## Locating a crystal with a chosen minimum direct gap among crystals of three elements

The question is which of 12 crystals of three elements has a minimum direct gap of 0.730 eV, within 0.100 eV. We calculate the minimum direct gap for one candidate at a time, with HSE06 in VASP. All structures come from a preceding relaxation carried out with r2SCAN.

Before the search, the mean atomic mass of each candidate is available. The values are these:

```
candidate        mean atomic mass (u)
CdSiAs2 (I-42d)                 72.58
AlInO3 (C2/m)                   37.96
TaVO5 (Pm)                      44.56
Ga2In5As7 (R3m)                 88.43
TaSbO5 (Cmcm)                   54.67
Sc4InN5 (I4/m)                  36.47
InAlN2 (Pmn2_1)                 42.45
ZnCd2Te3 (P3m1)                112.17
MgZnSe2 (R3m)                   61.91
AlGa2N3 (Cc)                    34.74
Cd3Se2S (Immm)                  87.87
In4SbP3 (P-43m)                 84.25
```

For crystals of three elements, earlier results indicate that the minimum direct gap is mostly smaller when the mean atomic mass is higher. The next candidate is chosen with this in mind.

The first calculation, for InAlN2, gives 2.220 eV.

We are above the target and go to a higher mean atomic mass: the calculation for CdSiAs2, with a mean atomic mass of 72.58 u, yields 1.444 eV.

The value exceeds the target. A candidate with a higher mean atomic mass is Cd3Se2S (87.87 u), and its result is 0.439 eV.

From a linear estimate through the two most recent results, the target should lie at a mean atomic mass of about 83.44 u. The next candidate is In4SbP3, with 84.25 u, and it gives 0.683 eV.

The search is complete: this is the crystal we were after, found after four runs.